### Finding the biaxial strain in the plane normal to [001] that gives Ge (P6_3/mmc) a chosen shortest interatomic distance

The question was at which biaxial strain in the plane normal to [001] the shortest interatomic distance of Ge (P6_3/mmc) reached 2.464 Å, within 0.001 Å. We answered it with r2SCAN calculations in the unnamed code. Runs were possible only at -0.73, 0, +0.25 and +0.72 %.

A first run at 0 % came out at 2.452 Å.

We had a value that was too low. The physics was clear: stretching a crystal usually moves its atoms apart. So +0.72 % came next. Its result was 2.464 Å. The target of 2.464 Å was met at +0.72 %, with 2.464 Å. That took two runs.